# Finding the share of Mo replaced by Pt that gives Mo4Te3Se4S (Pm) a chosen density

In this part I wanted to find out at which share of Mo replaced by Pt the density of Mo4Te3Se4S (Pm) reaches 9.194 g/cm³, within 0.200 g/cm³. To answer this I ran calculations with rev-vdW-DF2 in VASP. The settings available to me were 0, 25, 50, 75 and 100 %, and no others.

At 75 %, where I began, the value came out as 8.768 g/cm³. The first result was too low. To see which direction would bring it up, I also calculated at 25 % and got 7.449 g/cm³.

From a linear estimate based on the last two runs, the target should be at about 91 %. I ran the closest available setting, 100 %, and got 9.733 g/cm³. My search ended without a suitable setting. The target of 9.194 g/cm³ falls between the results of 75 % and 100 %, and since these are neighbours, there is nothing in between to try. The closest result is 8.768 g/cm³, for 75 %. Interpolating linearly, I would expect the target at about 86 %.